A maximum zone-centre phonon frequency without LO shift of 302.10 cm⁻¹, within 8.00 cm⁻¹, is sought among 13 crystals that contain platinum. The maximum zone-centre phonon frequency without LO shift of each candidate is obtained separately from a PET-OMAD-S calculation in UPET. For each candidate the mean nearest-neighbour distance is already known from earlier calculations, and these values are collected in the following table.

<table>
<tr><th>candidate</th><th>mean nearest-neighbour distance (Å)</th></tr>
<tr><td>Al2Pt (antifluorite)</td><td>2.5527</td></tr>
<tr><td>TiCu2Pt (Heusler)</td><td>2.5783</td></tr>
<tr><td>Pd2PtBi3 (R-3c)</td><td>2.8124</td></tr>
<tr><td>Ta3Pt4 (I4/mmm)</td><td>2.7079</td></tr>
<tr><td>PdPtSi (P-62m)</td><td>2.4362</td></tr>
<tr><td>ZrPtGe (half-Heusler)</td><td>2.6556</td></tr>
<tr><td>Zn3Pt3SiSn (Amm2)</td><td>2.5624</td></tr>
<tr><td>Tl2Pt10AsP (Pmmm)</td><td>2.5513</td></tr>
<tr><td>Pt2TeS (P2_1/m)</td><td>2.3877</td></tr>
<tr><td>Na2PtS2 (Immm)</td><td>2.5954</td></tr>
<tr><td>NbPt2Si3 (Pmc2_1)</td><td>2.4575</td></tr>
<tr><td>Cu3PtSn4 (P2/m)</td><td>2.6077</td></tr>
<tr><td>Al2CuPt (P2/m)</td><td>2.6075</td></tr>
</table>

Earlier results for crystals that contain platinum show that those with a larger mean nearest-neighbour distance mostly have a lower maximum zone-centre phonon frequency without LO shift, and this guides the choice of candidates. The first candidate is Cu3PtSn4, with a calculated maximum zone-centre phonon frequency without LO shift of 249.99 cm⁻¹. That is too low, so a crystal with a smaller mean nearest-neighbour distance is chosen next: Tl2Pt10AsP, whose mean nearest-neighbour distance is 2.5513 Å. It gives 319.02 cm⁻¹. Following a straight line through the last two results, the target should lie at a mean nearest-neighbour distance of about 2.5651 Å. The nearest candidate still available is Zn3Pt3SiSn, with 2.5624 Å, and it gives 301.61 cm⁻¹. The value is close enough to the target of 302.10 cm⁻¹, so the search ends with this crystal.